**HfO2 (rutile): the biaxial strain in the (001) plane that gives a chosen density**

The question here is the biaxial strain in the (001) plane at which the density of HfO2 (rutile) comes to 9.46 g/cm³, within 0.02 g/cm³. It is answered by calculations with LDA in Quantum ESPRESSO 7.5. Calculations can be done at -0.8, 0, +0.8 and +1.6 % and at no other setting.

At 0 %, the first run gives 9.57 g/cm³. It is known that stretching a crystal usually lowers its density. With the current value too high, the search continues at +1.6 %, which yields 9.36 g/cm³. A linear estimate from the last two runs puts the target at about +0.84 %. The nearest available setting, +0.8 %, gives 9.46 g/cm³. This is within the tolerance, and the search ends.

The table below lists every run described above, in the order in which it was made.

```
strain (%)  density (g/cm³)
0                      9.57
1.6                    9.36
0.8                    9.46
```